## Which of the crystals of space group I4/mmm that contain fluorine has the target formation energy?

Using PBEsol in VASP, we go through 9 crystals of space group I4/mmm that contain fluorine one by one, looking for a formation energy of -2.0287 eV/atom within 0.0800 eV/atom.

Earlier calculations give the volume per atom of each candidate, listed below.

| candidate | volume per atom (Å³) |
|---|---|
| Ag3ClF2 | 16.496 |
| Na2MgF4 | 12.556 |
| Al2TlAgF8 | 13.363 |
| Ba2Fe2S2OF2 | 17.360 |
| Na3In2F5 | 15.066 |
| K2MgF4 | 14.708 |
| Cs2InAgCl2F4 | 22.574 |
| Rb2MgF4 | 16.065 |
| Zn3Br4F2 | 23.980 |

In earlier results for crystals of space group I4/mmm that contain fluorine, the ones whose volume per atom is larger mostly have a formation energy that is higher, so the volume per atom is a useful guide here.

The first candidate is K2MgF4, and its formation energy comes out as -3.1565 eV/atom.

That is too low, so a crystal with a larger volume per atom is next: Ba2Fe2S2OF2, whose volume per atom is 17.360 Å³. It gives -2.0272 eV/atom.

This crystal meets the requirement, which finishes the search after two runs.